For GaAgH4O4 (P2/m), we look for the pressure that gives a lattice parameter c of 6.3117 Å within 0.0060 Å. Each run is a calculation with PBE+D3(BJ) in VASP. Only the settings 0, 1, 2 and 3 GPa can be used in the calculations.

Starting at 0 GPa, the value comes out as 6.3889 Å. The value obtained so far is too high. Since pressure usually shortens the lattice parameters, the next run uses 2 GPa, which gives 6.3095 Å. The result falls within the tolerance, and the search stops after two runs. Exactly 6.3117 Å would be expected at about 1.94 GPa, by interpolation between the runs.